**Finding the strain along [1-100] under uniaxial stress that gives ScAlInN3 (P3m1) a chosen minimum direct gap**

The minimum direct gap of ScAlInN3 (P3m1) is to be brought to 2.159 eV, within 0.020 eV, by a suitable choice of strain along [1-100] under uniaxial stress. The calculations use LDA in PySCF 2.15.1. Only the settings -4.5, -3, -1.5 and 0 % are available for runs.

At -1.5 %, the first run yields 2.043 eV. This lies below the target. To see which way the value moves, a second run is made at 0 %, which gives 2.146 eV. The result lies within the tolerance, and the search stops here.